The search covers 17 films with (110) faces that contain oxygen and seeks a work function of 4.79 eV, within 0.10 eV. The work function of each candidate is calculated separately with PBEsol in the unnamed plane-wave code. The table below lists the mean nearest-neighbour distance of every candidate, taken from earlier calculations.

| candidate | crystal structure | film | mean nearest-neighbour distance (Å) |
|---|---|---|---|
| AuO(110) | P2_1/c | 10.9 Å | 2.0011 |
| Ge3Se5O(110) | – | 7 Å, O at the surface | 2.2393 |
| Ti8Cr4C3O3(110) | – | 7 Å, Cr at the surface | 2.0256 |
| NbRuO2(110) | – | 8 Å, Ru at the surface | 2.0195 |
| ZnCdO2(110) | P4/mmm | 6.8 Å | 2.1575 |
| VO2(110) | P4_2/mnm | 6.4 Å | 1.8001 |
| ZrTi2N2O(110) | I4mm | 6.6 Å | 2.0683 |
| NbWO2(110) | – | 8 Å, W at the surface | 2.0704 |
| Mg3CuO4(110) | – | 12 Å, Cu at the surface | 2.0508 |
| Ti9Se4O14(110) | – | 12 Å, Se at the surface | 1.9566 |
| Co2As2O7(110) | C2/m | 5.0 Å | 1.7597 |
| LaBiTe2O(110) | P4/nmm | 6.4 Å | 2.6777 |
| W3SeO5(110) | – | 10 Å, Se at the surface | 2.0241 |
| Eu3Gd2O5(110) | – | 9 Å, Gd at the surface | 2.3679 |
| Ag2O3(110) | Fdd2 | 8.1 Å | 1.8749 |
| NbSbO2(110) | – | 8 Å, Sb at the surface | 2.0511 |
| NiAsO4(110) | I4_1md | 13.2 Å | 1.8190 |

For films with (110) faces that contain oxygen, earlier results indicate that the mean nearest-neighbour distance and the work function mostly move in opposite directions: a larger mean nearest-neighbour distance tends to accompany a smaller value of work function. The choice of candidates follows this. The search starts with VO2(110), whose work function comes out as 5.25 eV. The result lies above the target. The search therefore moves to NiAsO4(110), whose mean nearest-neighbour distance is larger at 1.8190 Å, and obtains 7.04 eV. The value for NiAsO4(110) departs from the expected trend and moves away from the target. This shows that the mean nearest-neighbour distance is not the sole influence. The search continues. To bring the value down, the next candidate is ZnCdO2(110), with a larger mean nearest-neighbour distance of 2.1575 Å. Its result is 4.72 eV. This crystal matches the target 4.79 eV, so the search stops here after three runs.